One candidate at a time, PBE calculations in VASP 6.6.1 give the Debye temperature of 10 crystals of space group Pm-3m that contain oxygen, until one reaches 315.87 K within 10.00 K. Below, the mean atomic mass is listed for each candidate. These values are already known.

| candidate | mean atomic mass (u) |
|---|---|
| Ca4S3O | 34.06 |
| Sr3SnO | 79.51 |
| Ba3EuO4 | 78.49 |
| Ba3CdO4 | 73.55 |
| Yb3SnO | 130.77 |
| Mg3ZnO4 | 25.29 |
| NbO | 54.45 |
| Eu3CdO4 | 79.04 |
| MgZn3O4 | 35.56 |
| BaCd3O4 | 67.32 |

Among crystals of space group Pm-3m that contain oxygen, a higher mean atomic mass has mostly gone with a lower Debye temperature in earlier results, and the search uses this.

The calculation for Mg3ZnO4, the first candidate, gives 756.02 K. This is too high, so a crystal with a higher mean atomic mass is next: Sr3SnO, with 79.51 u. It gives 296.09 K. The last two results, joined by a straight line, reach the target at a mean atomic mass of about 77.18 u. Next comes Ba3EuO4, the closest left at 78.49 u, which gives 314.69 K. The search stops here, since this crystal meets the requirement. It took three runs.